Among 13 crystals that contain indium, the aim was a band gap of 3.147 eV to within 0.100 eV. Each candidate was calculated in turn with PBE0@PBE in GPAW 26.7.0. Structural relaxation had been done separately, with PBEsol.

The mean atomic mass was already known for each candidate and is listed below.

```
candidate     structure  mean atomic mass (u)
AlInP2              R3m                  50.9
InAgPt3O8           R3m                  72.0
AlGaIn2S6            R3                  51.9
Al2GaInO6            R3                  33.5
AlGa3In2N6           P1                  45.8
YGaIn2N4           P3m1                  55.5
AlGa2In3N6         P31m                  49.6
AlIn2Sb3           P3m1                 103.7
Na5InS4          P2_1/m                  35.8
Al2GaInO6         P-3m1                  33.5
YAl4Ga4InN10         Pm                  36.5
AlGaInAs3            Cm                  72.7
ZnIn2O4          spinel                  51.3
```

The choice was guided by earlier results for crystals that contain indium: a higher mean atomic mass mostly went with a smaller band gap. The first candidate was AlIn2Sb3, with a band gap of 1.604 eV. The value fell short of the target, so we moved to a lower mean atomic mass and took AlGaInAs3 (72.7 u), which gave 1.929 eV. Too low: the next choice was AlGaIn2S6, whose mean atomic mass was lower at 51.9 u. The result was 2.588 eV. The result was below the target, so AlGa3In2N6 came next, at a lower mean atomic mass of 45.8 u. It gave 3.146 eV. This crystal was the one sought, which ended the search.